Which of these 8 crystals that contain tungsten has a formation energy of −1.01 eV/atom, within 0.02 eV/atom? We calculate the formation energy for one candidate at a time, using PET-OMat-S+D3(BJ) in UPET 0.3.1.

From earlier calculations we already know the volume per atom of each candidate. Here they are:

| candidate | volume per atom (Å³) |
|---|---|
| WMoTe4 (P-6m2) | 24.327 |
| W4Se3S5 (Cm) | 18.445 |
| W2Mo2Te3Se5 (P3m1) | 21.502 |
| W3MoTe2Se6 (Pm) | 21.231 |
| W3MoTe4Se4 (Pm) | 22.439 |
| W3MoTe3Se4S (Pm) | 21.367 |
| W2SeS3 (P2_1/m) | 18.260 |
| WMo3S8 (P6_3/mmc) | 17.535 |

Earlier results for crystals that contain tungsten show that those with a larger volume per atom mostly have a higher formation energy. We use this to guide our choice.

We start with W3MoTe2Se6. Its formation energy comes out as −0.46 eV/atom. The value is above the target. We move to a smaller volume per atom and pick WMo3S8, with 17.535 Å³, which gives −1.00 eV/atom. We have found our crystal, so the search is finished.